What biaxial strain in the (001) plane gives MnFeCo3Ni3 (P4mm) the volume per atom we are after

The aim was a volume per atom of 11.36 Å³ for MnFeCo3Ni3 (P4mm), within 0.01 Å³, by adjusting the biaxial strain in the (001) plane. All runs were PET-OMat-S calculations in UPET. The set-up only allows runs at 0, +1.2, +2.4 and +3.6 %, so I can't check any intermediate values.

At 0 %, the starting point, the result was 11.09 Å³. Because stretching a crystal usually gives it more volume, a value that is too low tells you which side of the range to search. I therefore went to +2.4 % and got 11.28 Å³. A straight line through the last two runs reaches the target at about +3.4 %. The nearest available setting is +3.6 %, which gave 11.36 Å³. That falls within the tolerance, so no further runs were needed.